For ZrSe2 (single layer), we want an electron affinity of 5.188 eV (within 0.003 eV) and ask which strain along a shortest lattice vector under uniaxial stress gives it. Calculations with PBEsol in GPAW 26.7.0 were used to find out. Only the settings -2.4, -1.2, 0, +1.2 and +2.4 % were possible for the runs.

At 0 %, the result is 5.205 eV. Since this is too high and we do not yet know which way the value changes, we also ran +2.4 %, which gives 5.190 eV. We stopped here, since this result is within the tolerance. In total the search took two runs.